Screening crystals of space group Cmcm by mean nearest-neighbour distance

Which of 14 crystals of space group Cmcm comes to a mean nearest-neighbour distance of 1.6450 Å, give or take 0.0500 Å? To find out, PET-OMat-S+D3(BJ) calculations in UPET 0.3.1 are run for one candidate at a time.

What is known beforehand is the mean atomic mass of each candidate, as given below.

| candidate | mean atomic mass (u) |
|---|---|
| CrSbO4 | 39.6 |
| MgVO3 | 24.6 |
| Ag2S | 82.6 |
| CuBiSCl2 | 75.1 |
| SrZrO3 | 45.4 |
| CrPO4 | 24.5 |
| La3NbO7 | 56.5 |
| MgTi2O5 | 25.0 |
| WMo3S8 | 60.7 |
| PbZrO3 | 69.3 |
| ZrTe5 | 121.5 |
| NbCrO4 | 34.8 |
| InI | 120.9 |
| CrAsO4 | 31.8 |

Within crystals of space group Cmcm, previous results suggest that a higher mean atomic mass usually comes with a larger mean nearest-neighbour distance, so the mean atomic mass serves as a guide.

First to be calculated is MgTi2O5, which comes out at 1.8923 Å.

To bring the result down, a crystal with a lower mean atomic mass is needed, and CrPO4, with a mean atomic mass of 24.5 u, gives 1.6142 Å.

The result lies within the allowed deviation from the target, and this crystal ends the search.